Which of 14 crystals that contain magnesium has an elastic constant C12 of 85.9 GPa, within 4.0 GPa? The elastic constant C12 is calculated for one candidate at a time, with r2SCAN in the unnamed plane-wave code.

Earlier calculations give the mean nearest-neighbour distance of each candidate. The table lists these values.

```
candidate,mean nearest-neighbour distance (Å)
MgSn2Bi2 (R-3m),3.0613
Sr2MgBiO6 (Fm-3m),2.1986
LiMg (CsCl type),2.9710
MgSn2Sb2 (R-3m),2.9726
MgS (rock salt),2.6015
MgCdTe2 (P-3m1),3.0034
Sr2MgReO6 (Fm-3m),2.0972
Mg2SiSnO6 (R3),1.8769
Mg2Cd3S5 (I-4m2),2.4898
SrMg2Si2 (P-3m1),2.8181
Mg3Sb2 (P-3m1),2.8785
Mg5ZnSe6 (P4/mmm),2.6994
MgZr2IN3 (P4/mmm),2.2971
MgZn2O3 (P3m1),1.9703
```

Earlier results for crystals that contain magnesium show a trend. Those with a larger mean nearest-neighbour distance mostly have a lower elastic constant C12. We use this to guide the choice.

The search begins with MgZn2O3. Its elastic constant C12 is 110.8 GPa.

The value exceeds the target. Sr2MgBiO6, whose mean nearest-neighbour distance is larger at 2.1986 Å, is calculated next. It gives 65.0 GPa.

By a linear estimate, the target needs a mean nearest-neighbour distance of about 2.0944 Å. Among the remaining crystals, Sr2MgReO6 is closest at 2.0972 Å. Its result is 101.3 GPa.

This search closes without a result. The target is 85.9 GPa. The results so far place the wanted mean nearest-neighbour distance between 2.0972 Å and 2.1986 Å. No untried candidate has a value there. The best result was 101.3 GPa, for Sr2MgReO6.